The volume per atom of YBi2BrO4 (P4/mmm) is to be brought to 15.887 Å³, within 0.070 Å³. The required share of Bi replaced by Sb is found by runs with MACE-MPA-0+D3(BJ), done in MACE 0.3.16. Available settings: 0, 25, 50, 75 and 100 %. No other settings can be run.

The search is started at 0 %. The result is 17.233 Å³. Too high a value was returned by the first run. That run had been made at an extreme setting. For this reason the remaining candidates all lie on one side, and 25 % is taken next. The result is 16.909 Å³. The last step went the right way, but not far enough. So 75 % is tried, further on. It gives 16.221 Å³. By a linear estimate, about 99 % is needed. This is rounded to 100 %. There, 15.882 Å³ is obtained. With this, the tolerance is met after four runs. No further runs are made.